## Selecting from crystals of space group I-4 by electronic permittivity

Sought: a crystal among 11 crystals of space group I-4 with an electronic permittivity of 9.3, to within 0.1. Calculations use PBEsol in VASP, one candidate after another. Earlier calculations supply the minimum direct gap for all candidates, which are listed here.

```
candidate,minimum direct gap (eV)
YV2InO8,2.0
Al5As4P,1.8
YV2AlO8,2.1
GaNO4,5.0
BNO4,6.5
AlGaCdS4,2.4
Hf2SiGeO8,4.7
BeSeO4,4.5
YV2GaO8,1.8
ZrHfSiGeO8,4.5
MgSO4,5.7
```

The choice rests on earlier results for crystals of space group I-4, in which a larger minimum direct gap mostly comes with a lower electronic permittivity. The first candidate is BNO4, and its electronic permittivity comes out as 3.3. Too low, so the search moves to a smaller minimum direct gap. Al5As4P, at 1.8 eV, gives 9.3. It is therefore the crystal that was sought, and no further candidates need checking.